We want the biaxial strain in the (0001) plane at which Hf3TiN4 (R-3m) has a density of 11.952 g/cm³, give or take 0.020 g/cm³, and find it with PBEsol in VASP 6.6.1. We can run calculations at 0, +1, +2 and +3 % and at no other settings.

Starting at 0 %, the result is 12.228 g/cm³.

So far the result is too high, and we know that stretching a crystal usually lowers its density. That points to +1 % as the next setting. It gives 12.091 g/cm³.

Drawing a straight line through the last two results puts the target at roughly +2.0 %. We therefore run at +2 %, the closest setting available, and get 11.953 g/cm³.

That is within the tolerance, and the search is complete.